This section determines, by PBE calculations in VASP, the strain along [100] under uniaxial stress that brings the transverse strain of TiCu (P4/nmm) to -0.602 % within 0.060 %. Calculations are available only at the following settings: -1.6, -0.8, +0.8 and +1.6 %.

Run 1: at -0.8 %, result 0.298 %. Present result: too high. Relevant relation: a crystal that is stretched in one direction usually shrinks across it. Next setting: +0.8 %. Result at +0.8 %: -0.288 %.

Assuming a straight line through the last two results, the target lies near +1.66 %. The run is made at the closest available setting, +1.6 %, and gives -0.568 %. The result lies within the tolerance, so the search ends here.

The following table lists each run described above, in the order performed.

| strain (%) | transverse strain (%) |
|---|---|
| -0.8 | 0.298 |
| 0.8 | -0.288 |
| 1.6 | -0.568 |